Our goal here is a band gap of 0.616 eV for GaBP2 (R3m), within 0.030 eV. We vary the biaxial strain in the (0001) plane and calculate each setting with PBE in ABINIT 10.8.3. The runs are limited to -2, -1, 0, +1 and +2 %, and nothing in between.

The first run, at 0 %, gives 0.496 eV. That lands below the target. To see which way to go, we run a second time at +2 % and get 0.724 eV. A straight line through our last two results says about +1.1 %. We pick +1 %, the setting nearest to it, and get 0.620 eV. That is within the tolerance, so we stop here after three runs.